The target is a mean nearest-neighbour distance of 2.8893 Å for GaGeSbTe4 (single layer), to within 0.0020 Å. The setting varied is biaxial strain in its plane, and each run uses PET-OMAD-S in UPET. Runs exist for 0, +1.2, +2.4 and +3.6 % only.

A first calculation at 0 % returns 2.8697 Å. At this point the value is too low. From physics, stretching a crystal usually moves its atoms apart, so +1.2 % comes next, with a result of 2.8796 Å. Drawing a straight line through the two latest results puts the target near +2.4 %. At +2.4 %, the nearest setting, the result is 2.8903 Å. With that, the result lies within the tolerance, and the search stops after three runs.